### Finding the biaxial strain in the (001) plane at which LaYAl2O6 (I-42m) reaches the wanted band gap

I wanted to find the biaxial strain in the (001) plane at which LaYAl2O6 (I-42m) has a band gap of 3.49 eV (tolerance 0.02 eV), so I ran Quantum ESPRESSO with PBEsol at several settings. Any run I do has to be at one of -3.6, -2.4, -1.2 and 0 %, as no other settings are possible.

My first run, at 0 %, gave 3.62 eV. The value from my first run was too high, and that run had used the last setting available in that direction. That left one side only, so I tried -2.4 % and got 3.35 eV. A straight line through the last two runs reaches the target at about -1.2 %. The nearest setting I could use was -1.2 %, and it gave 3.50 eV. This is close enough to 3.49 eV, and the search ended with that run.